# Finding the biaxial strain in the (110) plane that gives ZrNbN2 (P4/mmm) a chosen volume per atom

At which biaxial strain in the (110) plane does the volume per atom of ZrNbN2 (P4/mmm) reach 11.425 Å³, within 0.030 Å³? This section answers the question with SevenNet-l3i5 calculations in SevenNet. The runs can only be made at the following settings: -3.6, -2.4, -1.2 and 0 %.

As a starting point, we take 0 %. The result is 11.615 Å³. To correct a value that is too high, we use the fact that stretching a crystal usually gives it more volume. This leads to -1.2 %, and the run gives 11.428 Å³. With this result close enough to 11.425 Å³, the search ends after two runs.